Among 16 elemental crystals, a crystal is sought whose Debye temperature lies within 10.00 K of 265.73 K. The Debye temperature is obtained candidate by candidate from SevenNet-0 calculations in SevenNet 0.13.0. The table below records the volume per atom of the candidates, taken from earlier calculations.

| candidate | structure | volume per atom (Å³) |
|---|---|---|
| Ta | bcc | 18.30 |
| K | bcc | 75.75 |
| Pt | hcp | 15.74 |
| Pd | hcp | 15.47 |
| C | diamond | 5.69 |
| Ni | fcc | 10.76 |
| Ti | hcp | 17.41 |
| Fe | fcc | 10.67 |
| As | Pm-3m | 20.32 |
| Co | hcp | 10.78 |
| Pd | fcc | 15.47 |
| Co | fcc | 10.93 |
| Ge | diamond | 23.77 |
| Sn | diamond | 36.64 |
| Fe | hcp | 10.25 |
| W | bcc | 16.23 |

Among elemental crystals, earlier results indicate that a larger volume per atom mostly goes with a lower Debye temperature. The selection of candidates is guided accordingly.

The search started from Co (hcp), for which the calculated Debye temperature is 397.85 K. As the value is too high, the search moved to a larger volume per atom, taking Ti (17.41 Å³). The outcome was 182.80 K. As the value is too low, the search moved to a smaller volume per atom, taking Pd (hcp) (15.47 Å³). The outcome was 263.68 K. Pd (hcp) meets the target with 263.68 K, after three runs.